# Finding a crystal with a chosen formation energy among crystals that contain tantalum

Which of 16 crystals that contain tantalum has a formation energy of -2.20 eV/atom, within 0.10 eV/atom? We calculate the formation energy with r2SCAN in GPAW, one candidate after another.

The table below lists the known mean atomic mass of every candidate.

```
candidate          mean atomic mass (u)
Ta3NbC5 (Cm)                         77
Sr3Ta2O8 (R-3m)                      58
TiTaNbN3 (C2/c)                      61
TaW (Cmme)                          182
TaNb3P4 (C2/m)                       73
TaSbO5 (Pmc2_1)                      55
Zr3Ta5Si8 (Pm)                       88
Hf3Ta3C2N (P3)                      124
TiTaCo9W (P3m1)                      79
TaRuC2 (P-6)                         77
K2TaNbO6 (P4/mmm)                    45
TaCu5 (P6_322)                       83
Ta2WMoP4 (Pmm2)                      96
TaMoCN (P-6)                         76
TaNb2N3 (P-3m1)                      68
TaW2MoC4 (Amm2)                      87
```

Earlier results for crystals that contain tantalum show that those with a higher mean atomic mass mostly have a higher formation energy. This guides the choice of candidates.

1. The first candidate is K2TaNbO6, and its formation energy comes out as -2.85 eV/atom.
2. Since the result is too low, the next candidate has a higher mean atomic mass. We choose TaNb2N3 (68 u) and obtain -1.07 eV/atom.
3. A straight line through the last two results crosses the target at a mean atomic mass near 53 u. We therefore calculate TaSbO5, whose mean atomic mass of 55 u is closest, and get -2.23 eV/atom.

This crystal meets the target of -2.20 eV/atom, and the search stops.